### Picking a crystal by its band gap among films that contain cadmium

The task: find, among 10 films that contain cadmium, a crystal whose band gap is 1.29 eV within 0.08 eV. We run PBEsol in GPAW 26.7.0, one candidate at a time.

We already have the mean nearest-neighbour distance for all candidates from earlier calculations. Here they are.

```
candidate,crystal structure,film,mean nearest-neighbour distance (Å)
CdPbTeSe(11-20),P3m1,4.6 Å,2.6850
CdSnP2(11-20),P3m1,8.3 Å,2.4729
NaScCdHg(110),P4mm,9.8 Å,2.9412
Cd5SeS4(100),Imm2,4.2 Å,2.4545
SrGa2CdPd(100),P4/nmm,4.4 Å,2.6670
CdSnO3(001),Pnma,8.2 Å,2.0850
LiCdSn(11-20),P6_3/mmc,9.6 Å,2.8716
ZnCd2Te3(11-20),P3m1,4.5 Å,2.6474
CdTe(10-10),wurtzite,11.9 Å,2.7575
SrCaCdPt2(010),Imm2,8.8 Å,2.7694
```

For films that contain cadmium, earlier results point to a pattern: when the mean nearest-neighbour distance is larger, the band gap is mostly smaller. We choose candidates with that in mind.

First up is SrCaCdPt2(010), which gives 0.00 eV. Too low, which points to a smaller mean nearest-neighbour distance. Cd5SeS4(100), at 2.4545 Å, gives 2.02 eV. A straight line through the last two results puts the target at a mean nearest-neighbour distance of about 2.5683 Å. The nearest remaining candidate is ZnCd2Te3(11-20), at 2.6474 Å, and it gives 2.10 eV. ZnCd2Te3(11-20) broke the pattern and moved away from the target. Mean nearest-neighbour distance is only a guide, and we continue the search. Since that is too high, we choose CdTe(10-10), with a larger mean nearest-neighbour distance of 2.7575 Å, and obtain 1.25 eV. That matches the target 1.29 eV within the tolerance, so this is the crystal we wanted.